Screening crystals of space group R-3m that contain phosphorus for a target elastic constant C44

Among 13 crystals of space group R-3m that contain phosphorus, the one with an elastic constant C44 of 44.2 GPa, within 6.0 GPa, was sought by calculating one candidate after another with PBEsol in the unnamed plane-wave code. Known from earlier work, the mean nearest-neighbour distance of each candidate appears in the table below.

```
candidate  mean nearest-neighbour distance (Å)
In2AsP                                   2.756
SrHfP2                                   2.726
TaNb3P4                                  2.505
CsCd4P3                                  2.708
K4CdP2                                   2.890
Ca6As3P                                  2.888
MgSn2P2                                  2.675
Pb6As3P                                  2.928
K4PBr                                    3.200
Ta2BP                                    2.338
Ni3Sn2P2                                 2.342
K4PbP2                                   3.032
Sc2PSe                                   2.625
```

For crystals of space group R-3m that contain phosphorus, previous results indicate that the elastic constant C44 is mostly lower when the mean nearest-neighbour distance is larger, and the search made use of this.

The first calculation, for Sc2PSe, gives an elastic constant C44 of 79.3 GPa.

Since the result lies above the target, the next candidate has a larger mean nearest-neighbour distance. It is In2AsP, at 2.756 Å, and it gives 45.8 GPa.

That matches 44.2 GPa within the tolerance, so this crystal is the one being looked for.